The biaxial strain in the (001) plane at which the minimum direct gap of Ge2CO2 (I-4m2) reaches 3.515 eV, within 0.005 eV, was sought by calculations at the PBE0@PBE level with GPAW. The geometries used were obtained from a preceding relaxation with PBE+D3(BJ). The accessible settings are restricted to -0.5, 0, +0.5 and +1 %, and no runs are possible at any other value.

A first calculation was made at 0 %, yielding 3.482 eV.

The first value lies below the target. To establish which way to proceed, a second run was carried out at -0.5 %. The result was 3.514 eV.

The tolerance is met, and the search is concluded with two runs in total.